# Finding the biaxial strain in the (10-10) plane that gives GaInO3 (R32) a chosen band gap

For GaInO3 (R32), we look for the biaxial strain in the (10-10) plane that brings the band gap to 1.429 eV, allowing a tolerance of 0.005 eV. Each run is a PBEsol calculation in Quantum ESPRESSO. We take the crystal structures as relaxed earlier with PBE. The settings open to us are limited to -2.25, -1.5, -0.75 and 0 %, so only these can be considered.

At 0 %, the first calculation yields 1.323 eV. Since the first run sat at an extreme setting and gave too low a value, only one direction is left to search. The next run used -0.75 %. It gave 1.360 eV.

If we draw a straight line through the last two results, it meets the target near -2.15 %. We therefore run at -2.25 %, the closest available setting, and obtain 1.429 eV. Since this falls within the tolerance, the search ends after three runs.